## On the biaxial strain in the (111) plane required for a target density in CdSe (zinc blende)

Calculations with PET-OMat-S in UPET serve to establish the biaxial strain in the (111) plane at which CdSe (zinc blende) attains a density of 5.31 g/cm³, within 0.01 g/cm³. The available runs are restricted to the settings -1.5, -0.75, 0, +0.75 and +1.5 %.

The first run, at +0.75 %, gives 5.27 g/cm³. The last value was too low. Because stretching a crystal usually lowers its density, the search continued at -0.75 %, where the value is 5.36 g/cm³. The last two results, joined by a straight line, reach the target at roughly +0.08 %. At 0 %, the nearest available setting, the result is 5.31 g/cm³. With this result the target of 5.31 g/cm³ is met within the tolerance, and the search ends.